To find an electron affinity of 2.8 eV, within 0.1 eV, among 10 films with (11-20) faces that contain selenium, I ran WC calculations in GPAW 26.7.0 for one candidate after another. The crystal structures had been relaxed with r2SCAN before these calculations. For each candidate, the band gap from earlier calculations is as follows.

| candidate | crystal structure | film | band gap (eV) |
|---|---|---|---|
| MgZnSeS(11-20) | R3m | 8.1 Å | 2.5 |
| Zn2BeSeS2(11-20) | P3m1 | 3.7 Å | 3.5 |
| GeSnTeSe(11-20) | R3m | 4.2 Å | 0.9 |
| ZnHgSeS(11-20) | P3m1 | 8.1 Å | 1.4 |
| ZnCdTeSe(11-20) | R3m | 4.3 Å | 2.1 |
| ZnCdSe2(11-20) | R3m | 8.3 Å | 1.6 |
| MgPbSe2(11-20) | R-3m | 4.1 Å | 2.2 |
| MgHgTeSe(11-20) | R3m | 6.7 Å | 1.4 |
| Sn3Te2Se(11-20) | P-3m1 | 4.4 Å | 1.0 |
| Ca2TeSe(11-20) | R3m | 9.5 Å | 2.4 |

Among films with (11-20) faces that contain selenium, a larger band gap has generally gone together with a smaller electron affinity in earlier results. The selection here is guided accordingly.

For the first candidate, MgZnSeS(11-20), the electron affinity comes out as 3.6 eV.

Since the result is above the target, I chose a crystal with a larger band gap, namely Zn2BeSeS2(11-20) (3.5 eV), which gave 2.8 eV.

This crystal is accordingly the one that was being looked for, and no further candidates need to be examined.